BN (wurtzite): dependence of the maximum zone-centre phonon frequency without LO shift on biaxial strain in the (10-10) plane

Target: a maximum zone-centre phonon frequency without LO shift of 1017.2 cm⁻¹ (tolerance 2.0 cm⁻¹) for BN (wurtzite), adjusted through the biaxial strain in the (10-10) plane. Method: GFN1-xTB, tblite 0.8.0. The computed settings are restricted to -1, 0, +1 and +2 %.

The first run, at 0 %, gives 1034.0 cm⁻¹. Too high. With only one run, the direction is unknown, so -1 % was tried next. The result is 1049.4 cm⁻¹. Drawing a straight line through the last two points places the target at about +1.1 %. The run at +1 %, the nearest available setting, gives 1022.7 cm⁻¹.

The value approached the target but did not reach it. The next run, at +2 %, yields 1016.1 cm⁻¹. The result agrees with the target of 1017.2 cm⁻¹ within the tolerance, so no further runs were made. The setting that would give exactly 1017.2 cm⁻¹, interpolated between the runs, is about +1.83 %.

The complete set of runs, in the order performed, is given in the following table.

```
strain (%)  max. phonon at Γ, no LO shift (cm⁻¹)
0                                         1034.0
-1                                        1049.4
1                                         1022.7
2                                         1016.1
```